**Search among crystals of space group P4/mmm that contain tungsten for a wanted density**

Among 14 crystals of space group P4/mmm that contain tungsten, we looked for a crystal with a density of 15.263 g/cm³, within 0.500 g/cm³. Each candidate was calculated separately with LDA in SIESTA 5.4.2. The mean atomic mass of each candidate was already known and is listed below.

```
candidate,mean atomic mass (u)
WMoSe6,94.2
CuW,123.7
TiAl5CoW,53.2
TaW2Mo,161.1
WMo5,110.6
WS2O,66.0
Ta2RuW,161.7
RuW,142.5
WGeO4,53.4
PtW,189.5
WMoS6,59.0
WSO2,62.0
TaW,182.4
ZrWO4,56.5
```

Previous results for crystals of space group P4/mmm that contain tungsten pointed to a higher density in those with a higher mean atomic mass, and this served as the guide for the search.

1. The calculation for the first candidate, WMoS6, gave 3.990 g/cm³.
2. Since the value was too low, the next candidate had a higher mean atomic mass. This was TaW2Mo, with a mean atomic mass of 161.1 u, and it gave 17.012 g/cm³.
3. Drawing a straight line through the last two results gave a mean atomic mass of about 147.4 u for the target. We chose RuW, whose mean atomic mass of 142.5 u was nearest among those left, and obtained 16.475 g/cm³.
4. A straight line through the last two results put the target at a mean atomic mass of about 100.5 u. Of the candidates left, WMoSe6 came nearest, at 94.2 u, and it gave 5.365 g/cm³.
5. The last two results, joined by a straight line, suggested a mean atomic mass of about 137.2 u. The next run was therefore for CuW, at 123.7 u, and gave 15.527 g/cm³.

This was the crystal in question, found after five runs.